Using PBE in Quantum ESPRESSO 7.5, we searched among 14 films that contain indium for one whose ionisation energy is 5.51 eV, allowing a deviation of 0.04 eV, and calculated the candidates one by one.

Earlier calculations have already given the band gap for every candidate, and these values are collected in the following table.

| candidate | crystal structure | film | band gap (eV) |
|---|---|---|---|
| In5Sb2As2P(11-20) | R3m | 8.9 Å | 0.8 |
| In5As4P(100) | I-4m2 | 4.3 Å | 1.4 |
| AlInP2(11-20) | – | 8 Å, P at the surface | 1.5 |
| Ga2In3As5(010) | Cm | 6.4 Å | 0.5 |
| Al2GaInN4(010) | Cm | 4.9 Å | 1.0 |
| InAs(110) | zinc blende | 8.8 Å | 0.8 |
| YSc2In2N5(110) | I4mm | 9.4 Å | 0.4 |
| GaIn2Sb3(100) | I-4m2 | 9.2 Å | 0.5 |
| GaInCu2O4(11-20) | P-3m1 | 4.8 Å | 0.3 |
| AlIn2As2P(010) | Cm | 6.3 Å | 0.6 |
| Ga3In2P5(010) | Cm | 4.0 Å | 1.9 |
| GaInAsP(010) | Pmc2_1 | 7.2 Å | 1.1 |
| In2SbAs(11-20) | P3m1 | 6.8 Å | 0.8 |
| Ga4InAs5(11-20) | R3m | 6.2 Å | 0.4 |

The selection was guided by the trend seen earlier for films that contain indium, in which a larger band gap mostly comes with a higher ionisation energy.

The first candidate was In2SbAs(11-20), whose ionisation energy came out as 4.98 eV.

Since the value lay below the target, the next candidate was AlInP2(11-20), which has a larger band gap of 1.5 eV, and its calculation returned 5.53 eV.

This is the crystal that was sought, so the search ended here after two runs.